# Search for a target effective hole mass among crystals that contain potassium

Calculations with PBEsol in GPAW are used to find which of 10 crystals that contain potassium has an effective hole mass of 0.77 mₑ to within 0.05 mₑ, treating one candidate at a time.

The minimum direct gap of each candidate is known from earlier calculations and is listed below.

```
candidate       structure  minimum direct gap (eV)
KAgCl2              P-3m1                     2.60
RbKY2Cd2As4            Cm                     0.76
K2LuAgI6            Fm-3m                     2.16
KLi2Sb            Heusler                     1.73
K3NaW2O6              P-3                     1.99
K3Na3Cu6As4            Cm                     0.73
KAlSi        half-Heusler                     0.30
KNa4LiSb2            R-3m                     0.52
K2SnSe3               P-1                     1.62
KInS2                R-3m                     2.15
```

Earlier results for crystals that contain potassium show that those with a larger minimum direct gap mostly have a larger effective hole mass. This guides the choice of candidates.

1. The first crystal taken up is KNa4LiSb2, and its effective hole mass is found to be 0.42 mₑ.
2. To bring the result up, a candidate with a larger minimum direct gap is needed. The next calculation is for K3Na3Cu6As4, with a minimum direct gap of 0.73 eV, and gives 0.50 mₑ.
3. A linear estimate through the last two points indicates a minimum direct gap of about 1.44 eV for the target. The remaining candidate nearest to this is K2SnSe3, at 1.62 eV, which gives 0.78 mₑ.

The result matches the target of 0.77 mₑ within the tolerance, so this crystal is the one sought, found after three runs.